Calculations with PBEsol in VASP 6.6.1 are made for one candidate at a time, to find which of 12 crystals of space group Cm that contain sulfur has an effective hole mass of 0.181 mₑ within 0.040 mₑ. For each candidate, the minimum direct gap from earlier calculations is shown in the table.

```
candidate	minimum direct gap (eV)
BePb4SeS4	1.148
ZnHgPb2S4	0.873
Ag2HgSiTe3S	0.313
CaMg2CdS4	2.551
ZnCd5SeS5	0.988
Sc2GaInS6	1.681
Mg10TeSe8S	1.804
ZnCd3S4	1.214
Cd2TeS	0.718
Be3Cd3SeS5	1.813
Cd2Bi2S4IBr	1.731
Mg3Hg3Se2S4	0.650
```

Earlier results for crystals of space group Cm that contain sulfur show that a larger minimum direct gap mostly goes with a larger effective hole mass. This is used to guide the choice.

ZnHgPb2S4 is calculated first and yields 1.047 mₑ. Too high a value is obtained, so the search moves to a smaller minimum direct gap. For Ag2HgSiTe3S, with 0.313 eV, the result is 0.144 mₑ. The target is met by this crystal, so no further candidates are examined.